Here's a search through 11 crystals that contain bromine for a band gap of 0.492 eV (tolerance 0.100 eV). Each band gap is a PBEsol calculation in Quantum ESPRESSO, done one candidate at a time.

Here is the formation energy for each candidate, taken from earlier calculations:

```
candidate	formation energy (eV/atom)
Li6Br3N (P-3m1)	-1.1826
Cu2BrCl (Amm2)	-0.2085
Cs2AlInBrCl5 (I4mm)	-1.6354
NaAgBrCl (R3m)	-1.0715
Cs2AlInBr2Cl4 (I4/mmm)	-1.5984
NaAgIBr (R3m)	-0.9338
NaBrF2 (R-3m)	-1.6130
FeNiAsBr (P3m1)	0.0023
Cu4BrCl3 (P-43m)	-0.3866
Rb3BrCl2 (P-3m1)	-1.9501
Cu2BrCl (Pmc2_1)	-0.3630
```

Looking at earlier results for crystals that contain bromine, those with a higher formation energy tend to have a smaller band gap. I used that to pick candidates. NaBrF2 comes first, at 2.568 eV. That's too high, so next is a crystal with a higher formation energy: Cu4BrCl3, at -0.3866 eV/atom. It gives 0.527 eV. It's within the tolerance, so this is the one. Total: two runs.